To find out at which pressure the density of states near the Fermi level of GaCo (CsCl type) equals 0.644 states/eV per atom within 0.004 states/eV per atom, a series of WC runs was made in GPAW. Runs exist for 0, 5, 10, 15 and 20 GPa and for no other settings.

The search begins at 0 GPa, with a result of 0.716 states/eV per atom. An extreme setting was tried first. The value there is too high. Only one direction is left open. Setting 5 GPa is run next. It yields 0.690 states/eV per atom.

Going by a straight line through the last two runs, the target should be at about 13.8 GPa. Running at the nearest setting, 15 GPa, gives 0.646 states/eV per atom. This is close enough to the target of 0.644 states/eV per atom, and the search ends after three runs.

The table below lists every run from the text above, from first to last.

| pressure (GPa) | DOS within 0.2 eV of the Fermi level (states/eV per atom) |
|---|---|
| 0 | 0.716 |
| 5 | 0.690 |
| 15 | 0.646 |